Search over biaxial strain in the (001) plane for a chosen mean nearest-neighbour distance of Ca3In (Fm-3m)

The task is to find the biaxial strain in the (001) plane at which the mean nearest-neighbour distance of Ca3In (Fm-3m) reaches 3.449 Å, within 0.002 Å. Calculations with WC in SIESTA answer this. Calculations are available only at -2, -1, 0, +1 and +2 %.

Run 1 is at -2 % and gives 3.417 Å. A result that is too low calls for a change of setting. The change is chosen because stretching a crystal usually moves its atoms apart. -1 % is taken next. It yields 3.421 Å. The last step went the right way but not far enough. The next run is at +1 %, further on. It gives 3.437 Å. A straight line through the last two runs reaches the target at about +2.5 %. The nearest available setting is +2 %. It gives 3.448 Å. This is within the tolerance. The search ends here.